Finding the number of layers that gives HfS2 (CdI2 type) a target electron affinity

Calculations with r2SCAN+rVV10 in VASP are used to find out at which number of layers the electron affinity of HfS2 (CdI2 type) equals 5.24 eV, to within 0.01 eV. The crystal structures used here were relaxed beforehand with PBE+D3(BJ). The set of settings for which runs can be carried out is fixed to 1, 2, 3 and 4 layers.

The starting point is 3 layers, and the result there is 5.22 eV. That is lower than needed. To find out which way to go, a second run is made at 4 layers, with the result 5.24 eV. This result is within the tolerance, so the search ends here.